**How to screen crystals that contain lead for a target minimum direct gap**

This search goes through 9 crystals that contain lead to find one with a minimum direct gap of 1.660 eV, within 0.070 eV. The minimum direct gap is calculated with LDA in Quantum ESPRESSO, one candidate at a time. These calculations start from structures that had already been relaxed with r2SCAN. Before starting, here is the mean atomic mass of each candidate, which is already known.

```json
[
  {"candidate": "CaSn2PbO6", "structure": "Pmm2", "mean atomic mass (u)": 58.07},
  {"candidate": "Ti4Pb2O9F2", "structure": "C2/m", "mean atomic mass (u)": 46.34},
  {"candidate": "PbTe", "structure": "rock salt", "mean atomic mass (u)": 167.40},
  {"candidate": "SrPt2PbO6", "structure": "P-6m2", "mean atomic mass (u)": 78.10},
  {"candidate": "SrSn2PbO6", "structure": "P-6m2", "mean atomic mass (u)": 62.82},
  {"candidate": "HfAl2PbO6", "structure": "P4/mmm", "mean atomic mass (u)": 53.56},
  {"candidate": "HgPbS2", "structure": "R3m", "mean atomic mass (u)": 117.98},
  {"candidate": "CdPbTe2", "structure": "P3m1", "mean atomic mass (u)": 143.70},
  {"candidate": "PbTiO3", "structure": "Amm2", "mean atomic mass (u)": 60.61}
]
```

Earlier results for crystals that contain lead show that those with a higher mean atomic mass mostly have a smaller minimum direct gap. We can use this to guide the choice.

The first candidate is Ti4Pb2O9F2, and its minimum direct gap comes out as 2.567 eV.

Because the result is too high, we choose SrPt2PbO6, whose mean atomic mass of 78.10 u is higher. Its result is 1.408 eV.

Using a straight line through the two latest results, the estimate is a mean atomic mass of about 71.19 u. Of the candidates left, SrSn2PbO6 (62.82 u) is closest, and its result is 2.463 eV.

So far the search has not found a match. From the results and the rule that guided the search, the crystal we want should have a mean atomic mass between 62.82 u and 78.10 u, yet none of the remaining candidates falls in that range. The closest result came from SrPt2PbO6, with 1.408 eV.